Adjustment of biaxial strain in the (001) plane to reach the required volume per atom of SrSc2HfO6 (Imm2)

For SrSc2HfO6 (Imm2), the biaxial strain in the (001) plane was sought at which the volume per atom equalled 12.61 Å³ to within 0.02 Å³. All runs used PBEsol in the unnamed code. Only the settings -1.5, -0.75, 0, +0.75 and +1.5 % were available for runs.

The search started at 0 %, which gave 12.50 Å³. Because stretching a crystal usually gives it more volume, and because the value so far was too low, the search continued with +0.75 %. This run gave 12.62 Å³. The result met the target of 12.61 Å³ within the tolerance, so no further runs were made. The runs, interpolated, gave about +0.688 % as the setting for exactly 12.61 Å³.